The share of Ti replaced by Zr that gives TiB2 (P6/mmm) a chosen bulk modulus

The task is to find a share of Ti replaced by Zr for TiB2 (P6/mmm). At that share of Ti replaced by Zr, the bulk modulus should be 257.1 GPa, within 0.7 GPa. Calculations with PBEsol in VASP answer this. The settings at which a calculation may be performed are restricted to 0, 33.3, 66.7 and 100 %.

The first run is at 0 %. It gives 265.6 GPa. An end setting was tried first, and the value was too high. The remaining settings all lie on one side of it. Next comes 33.3 %, which gives 256.7 GPa. The value is close enough to the target. No further runs are needed. Exactly 257.1 GPa lies at about 31.8 %. This follows from interpolating between the runs.